The question here is which of 10 crystals that contain nitrogen has an effective electron mass of 0.558 mₑ, within 0.010 mₑ. The effective electron mass was calculated with r2SCAN in VASP, for one candidate at a time. The geometries entering these calculations come from a prior relaxation with PBEsol. Earlier calculations give the minimum direct gap of every candidate. These values are collected in the table below.

\begin{tabular}{lr}
\hline
candidate & minimum direct gap (eV) \\
\hline
YGa2N3 (Cm) & 1.69 \\
Zr3Si3N8 (P-6) & 2.53 \\
YScGaN3 (Imm2) & 2.07 \\
MgGeN2 (R-3m) & 3.45 \\
Ga5InN6 (P2/m) & 1.16 \\
Al5GaN6 (P3m1) & 4.00 \\
YSc2InN4 (R-3m) & 1.97 \\
YInN2 (R-3m) & 1.73 \\
ScInN2 (Cm) & 1.91 \\
LiH2N (I-4) & 4.15 \\
\hline
\end{tabular}

For crystals that contain nitrogen, earlier results indicate that the effective electron mass is mostly larger where the minimum direct gap is larger. The choice of candidates follows this trend.

1. A first calculation for YInN2 gives 0.388 mₑ.
2. The result falls short of the target, which points to a crystal with a larger minimum direct gap. For MgGeN2, with 3.45 eV, the value is 0.404 mₑ.
3. Too low a value calls for a larger minimum direct gap. The next candidate is LiH2N, at 4.15 eV, and it gives 0.551 mₑ.

This crystal is the one we were looking for, and the search ends here.